The following question is considered: which of 11 crystals of space group F-43m has a formation energy of -0.8637 eV/atom, within 0.0400 eV/atom? The formation energy is obtained with r2SCAN in GPAW, one candidate after another.

Earlier calculations provide the mean nearest-neighbour distance for every candidate. These values are collected in the following table.

| candidate | mean nearest-neighbour distance (Å) |
|---|---|
| ZnIn4CdS8 | 2.50 |
| KZn2Ga | 3.02 |
| Li2InAg | 2.84 |
| Li2InPd | 2.76 |
| KGaIn2 | 3.24 |
| TaNb5 | 2.86 |
| Au5Sn | 2.93 |
| CsKInAgCl6 | 2.78 |
| LuYCuOs | 2.93 |
| LiMgPdSb | 2.82 |
| TiMnAlPt | 2.61 |

The selection makes use of the observation, from earlier results for crystals of space group F-43m, that a larger mean nearest-neighbour distance is mostly accompanied by a higher formation energy.

A value of -0.7021 eV/atom results for TiMnAlPt, the first candidate. To lower the result, a crystal with a smaller mean nearest-neighbour distance is required, and ZnIn4CdS8, with 2.50 Å, is selected. It gives -0.8374 eV/atom. This crystal meets the target of -0.8637 eV/atom within the tolerance and is thus the one that was sought. The search required two runs.